**Which biaxial strain in the (11-20) plane sets the density of Si3Ge4Sn (P3m1) to a given value**

Calculations with PET-OMat-S in UPET 0.3.1 were used to find the biaxial strain in the (11-20) plane at which the density of Si3Ge4Sn (P3m1) is 4.334 g/cm³, within 0.006 g/cm³. The setting can only take the values -1, -0.5, 0, +0.5 and +1 %.

The initial calculation at +0.5 % gives 4.255 g/cm³. The value so far is too low. Since stretching a crystal usually lowers its density, the next setting to try is 0 %, which gives 4.286 g/cm³. The last two runs, joined by a straight line, reach the target at roughly -0.77 %. At -1 %, the nearest possible setting, the result is 4.350 g/cm³. With the target between the values at -1 % and 0 %, a run at -0.5 % gives 4.319 g/cm³. Result: no match. The neighbouring settings -1 % and -0.5 % straddle 4.334 g/cm³, and neither is within the tolerance. -0.5 % is nearest, at 4.319 g/cm³, and a linear estimate between them places the target at about -0.74 %.